### A search of crystals of space group P3m1 for a given formation energy

Out of 12 crystals of space group P3m1 we seek one whose formation energy is -0.196 eV/atom to within 0.040 eV/atom, computing the formation energy for one candidate at a time with PBEsol in VASP. The table below summarises the mean nearest-neighbour distance for each candidate, taken from earlier calculations.

| candidate | mean nearest-neighbour distance (Å) |
|---|---|
| Al2In6AsP7 | 2.480 |
| ZnGeO2 | 1.997 |
| WMo7N8 | 2.134 |
| ZrTa5CN5 | 2.187 |
| Hg6Se5S | 2.632 |
| GaBiAsP | 2.509 |
| CdSnSb2 | 2.786 |
| SrZn2AsP | 2.592 |
| Zn5Cd3S8 | 2.363 |
| In2NiCu2Au | 2.624 |
| Ga5InP6 | 2.371 |
| Li4S3O | 2.192 |

Among crystals of space group P3m1, a larger mean nearest-neighbour distance has mostly gone together with a higher formation energy in earlier results. The search uses this as a guide.

The first candidate is SrZn2AsP, with a formation energy of -0.671 eV/atom.

The value is too low. We move to a larger mean nearest-neighbour distance and take CdSnSb2 (2.786 Å), which gives 0.062 eV/atom.

Joining the last two results by a straight line gives a mean nearest-neighbour distance of roughly 2.718 Å for the target. The nearest candidate left is Hg6Se5S (2.632 Å), and it gives -0.186 eV/atom.

The result matches the target of -0.196 eV/atom within the tolerance, and this crystal is the one sought. The search ends after three runs.